The density of states near the Fermi level of TaWN2 (Pmm2) as a function of share of N replaced by C

At which share of N replaced by C the density of states near the Fermi level of TaWN2 (Pmm2) reaches 0.355 states/eV per atom, within 0.004 states/eV per atom, is determined below by a series of r2SCAN calculations in the unnamed code. The available runs are restricted to the settings 0, 4.17, 8.33 and 16.67 %.

The initial run is made at 0 % and gives 0.385 states/eV per atom. Because the initial run was made at the extreme setting and its value was too high, the search could continue in one direction only. At 8.33 % the value is 0.342 states/eV per atom.

Drawing a straight line through the two most recent results gives about 5.8 % for the target. The run at 4.17 %, the nearest available setting, gives 0.355 states/eV per atom. The result agrees with the target of 0.355 states/eV per atom within the tolerance, so no further run is needed.